A worked example: the ionisation energy of SiSn (Pmma) as a function of the thickness of a hydrogen-capped film with (100) faces

Here we want to know what thickness of a hydrogen-capped film with (100) faces brings the ionisation energy of SiSn (Pmma) to 4.633 eV, within a tolerance of 0.030 eV. Each step is a calculation with LDA using GPAW. For this question, the allowed settings are 4.1, 8.3, 12.4 and 16.6 Å. A run at any other setting is not possible.

Our first try is at 12.4 Å, and it gives 4.538 eV. Since the result is too low and a single run cannot show the direction, we try 16.6 Å next, which gives 4.503 eV.

Wrong direction this time, so we go to the other side, to 8.3 Å. The result is 4.641 eV. That is within the tolerance, so 8.3 Å is the answer, with 4.641 eV after three runs.

Below, each run from the steps above appears once, in the same order as in the text.

```
thickness (Å)  ionisation energy (eV)
12.4                            4.538
16.6                            4.503
8.3                             4.641
```